Question: which of 9 crystals of space group C2 has a band gap of 0.421 eV, within 0.090 eV? The band gap is calculated for one candidate at a time, with LDA in VASP 6.6.1.

Each candidate already has a calculated mean nearest-neighbour distance. These are:

\begin{tabular}{lr}
\hline
candidate & mean nearest-neighbour distance (Å) \\
\hline
LuY2ScTa4O16 & 1.9519 \\
Zn2Si2Sb3As & 2.4667 \\
HfTiSi3Ge & 2.5808 \\
Sc2AlGaIn2N6 & 2.1142 \\
Ta2Nb2Bi3As & 2.7099 \\
Al3Hg5 & 2.7339 \\
Au4S3O3 & 2.1053 \\
Al2Ag2TeSe3 & 2.4649 \\
W2MoSiGe5 & 2.5948 \\
\hline
\end{tabular}

For crystals of space group C2, earlier results link a larger mean nearest-neighbour distance with a smaller band gap in most cases. Candidates are picked with this in mind.

Starting with HfTiSi3Ge, the band gap comes out at 0.000 eV. The result lies below the target. The next candidate therefore has a smaller mean nearest-neighbour distance: Zn2Si2Sb3As, at 2.4667 Å, which gives 0.437 eV. Close enough to 0.421 eV, so this crystal is the answer. Stopped after two runs.